The minimum direct gap of B (R-3m) should come to 1.77 eV, within 0.01 eV. I search over the pressure, with mBJ in VASP. The geometries come from an earlier PBEsol relaxation. The available settings are 0, 2.5, 5, 7.5 and 10 GPa, and nothing in between.

I start at 7.5 GPa. It gives 1.81 eV. That is above the target. I cannot yet tell the direction, so I run 2.5 GPa as well. Result: 1.91 eV. A straight line through the last two runs reaches the target at about 9.5 GPa. The nearest setting available is 10 GPa, which gives 1.76 eV. That meets the target of 1.77 eV, and I end the search.